Which pressure brings the lattice parameter a of GaAs (wurtzite) to 3.979 Å, within 0.005 Å? The answer is sought with bond-order in LAMMPS. Calculations are available only at the following settings: 0, 1.5, 3, 4.5 and 6 GPa.

We start at 6 GPa and obtain 3.913 Å. So far the result is too low. It is known that pressure usually shortens the lattice parameters. The search therefore continues with 4.5 GPa and obtains 3.934 Å. Drawing a straight line through the last two results puts the target near 1.3 GPa. At the nearest setting, 1.5 GPa, the result is 3.980 Å. The result is close enough to the target of 3.979 Å, and the search stops here.